The aim is to find the strain along [111] under uniaxial stress at which CoSi2 (fluorite) has a maximum zone-centre phonon frequency without LO shift of 354.24 cm⁻¹ to within 0.60 cm⁻¹, using PBEsol in VASP 6.6.1. The settings open to us are limited to -1.2, 0, +1.2 and +2.4 %.

At +2.4 % the result is 342.91 cm⁻¹.

Starting from an extreme setting gave a value below the target. That leaves only the settings on one side, and 0 % comes next, at 344.61 cm⁻¹.

Since the last step did not go far enough, we went on to −1.2 %. It gives 354.41 cm⁻¹.

Close enough to 354.24 cm⁻¹, so the search is complete.

For exactly 354.24 cm⁻¹, interpolation between the runs suggests about −1.18 %.

All runs are collected in the following table, in the order in which they were performed.

```
strain (%)  max. phonon at Γ, no LO shift (cm⁻¹)
2.4                                       342.91
0                                         344.61
−1.2                                      354.41
```